## Finding the biaxial strain in the (0001) plane that gives CoNi4Si10 (R-3m) a wanted strain normal to the plane

This entry determines, by PET-OMat-S calculations in UPET 0.3.1, the biaxial strain in the (0001) plane at which CoNi4Si10 (R-3m) attains a strain normal to the plane of -1.23 % within 0.20 %. The available settings are limited to -2.4, -1.2, +1.2 and +2.4 %. No other settings can be run.

A first calculation at -1.2 % yields 1.22 %.
So far the result is too high. It is known that a crystal that is stretched in a plane usually gets thinner across it. This points me to +1.2 %, and that run gives -1.10 %.
This meets the target of -1.23 % within the tolerance, so no further run is needed.